The task is to identify, among 9 crystals of space group I-42m that contain tellurium, one with a minimum optical phonon frequency of 40.9 cm⁻¹ within 0.5 cm⁻¹. Calculations with PBEsol in VASP 6.6.1 are carried out for one candidate at a time. The bulk modulus of each candidate is known from earlier calculations and is listed below.

```
candidate,bulk modulus (GPa)
AlCd2AgTe4,45
NbCu3Te4,61
Zn2AlAuTe4,53
Ag2HgSiTe4,48
K2HgSnTe4,19
Mg2AlAgTe4,42
NaAlCd2Te4,34
Cu2HgSiTe4,56
CdCu2SiTe4,56
```

The choice among the candidates draws on earlier results for crystals of space group I-42m that contain tellurium, in which those with a higher bulk modulus mostly also have a higher minimum optical phonon frequency.

The search started from AlCd2AgTe4, for which the calculated minimum optical phonon frequency is 32.9 cm⁻¹. The result lies below the target. Accordingly, NbCu3Te4 was selected, whose bulk modulus of 61 GPa is higher. Its calculation yielded 40.7 cm⁻¹. The result matches the target of 40.9 cm⁻¹, so this is the crystal that was looked for.